The question here is at which strain along [100] under uniaxial stress the volume per atom of KNbO3 (P4mm) reaches 12.82 Å³, within 0.01 Å³. I answer it with calculations using PBEsol in the unnamed plane-wave code. The setup allows runs at 0, +0.8, +1.6 and +2.4 %, with no settings in between or beyond these.

First run: at +2.4 %, the value is 12.97 Å³. The value so far is too high. Since stretching a crystal usually gives it more volume, the next run moves to +0.8 %, which gives 12.86 Å³. A linear estimate from the last two points puts the target near +0.22 %. I run at 0 %, the closest setting, and get 12.81 Å³. That meets the target: at 0 % the value is 12.81 Å³, close enough to 12.82 Å³. The search took three runs.